## Screening crystals that contain iodine for a wanted electronic permittivity

We look among 11 crystals that contain iodine for an electronic permittivity of 4.366 within 0.100, calculating one candidate after another with PBE+D3(BJ) in VASP 6.6.1. Minimum direct gap for each candidate, from earlier calculations:

| candidate | structure | minimum direct gap (eV) |
|---|---|---|
| MgI2 | P6_3mc | 3.8 |
| AgI | zinc blende | 1.3 |
| SbAsI6 | R3 | 1.9 |
| LiI | rock salt | 4.6 |
| Be4I5Br3 | P1 | 4.4 |
| Ag2ICl | P4mm | 1.3 |
| CdHgI2Br2 | Pmm2 | 1.4 |
| Sb2I3Cl3 | P31m | 2.2 |
| Be2AsI | P3m1 | 2.0 |
| Cd2I3Cl | R-3m | 1.9 |
| MgCdI2Br2 | Pmm2 | 2.4 |

The choice is guided by earlier results for crystals that contain iodine: a larger minimum direct gap mostly means a lower electronic permittivity.

1. For Be2AsI, tried first, the electronic permittivity comes out at 6.650.
2. Too high, hence MgI2, with minimum direct gap 3.8 eV, which is larger. It gives 4.347.

MgI2 meets the target with 4.347, after two runs.